# Crystals of space group R3m screened for a target maximum zone-centre phonon frequency without LO shift

We search 11 crystals of space group R3m for a maximum zone-centre phonon frequency without LO shift of 292.79 cm⁻¹, within 20.00 cm⁻¹. Each candidate needs its own calculation. These use PET-OMAD-S in UPET 0.3.1.

We already have the mean atomic mass of each candidate. The table shows these values.

```
candidate  mean atomic mass (u)
MgSiN2                     20.1
MgGeN2                     31.2
CdGeAsP                    72.7
VWCN                       65.2
AuSbTeSe                  131.3
BiP                       120.0
MgSnN2                     42.8
ZnSnAsP                    72.5
Ge9Sn                      77.2
Ga5In2As7                  78.8
Si4Ge5Sn                   59.4
```

The choice is guided by earlier results for crystals of space group R3m. In those, the mean atomic mass and the maximum zone-centre phonon frequency without LO shift mostly move in opposite directions. A higher mean atomic mass therefore points to a lower maximum zone-centre phonon frequency without LO shift. The first candidate is MgSiN2. Its maximum zone-centre phonon frequency without LO shift comes out as 1028.86 cm⁻¹. The result is above the target. The next candidate should have a higher mean atomic mass. We take BiP, whose mean atomic mass is 120.0 u. It gives 208.77 cm⁻¹. This is too low. So we pick a crystal with a lower mean atomic mass: Ga5In2As7, with 78.8 u. It gives 261.66 cm⁻¹. Draw a straight line through the last two points. It meets the target at a mean atomic mass of about 54.6 u. We take Si4Ge5Sn, with 59.4 u, which gives 391.60 cm⁻¹. The last two results give a linear estimate. The target should lie at a mean atomic mass of about 74.2 u. Among those left, CdGeAsP is closest at 72.7 u. It yields 294.10 cm⁻¹. The search ends with CdGeAsP. Its value of 294.10 cm⁻¹ meets the target of 292.79 cm⁻¹. It took five runs.